For VCoSi (half-Heusler), the aim is a mean nearest-neighbour distance of 2.3183 Å, within 0.0010 Å, and the quantity to be varied is the biaxial strain in the (001) plane. The calculations were carried out at the PBEsol level in GPAW. Calculations are, however, available only at -3, -2, -1 and 0 %, so the answer must be drawn from these settings alone.

The first run, at 0 %, gives 2.3275 Å. Because stretching a crystal usually moves its atoms apart, a value that is too high indicates which side of the range to explore. The next run, at -2 %, yields 2.3101 Å.

Taking the last two results to lie on a straight line gives an estimate of about -1.1 %, and the run is made at the nearest available setting, -1 %. It gives 2.3185 Å. With the target met to within the tolerance, nothing further is required.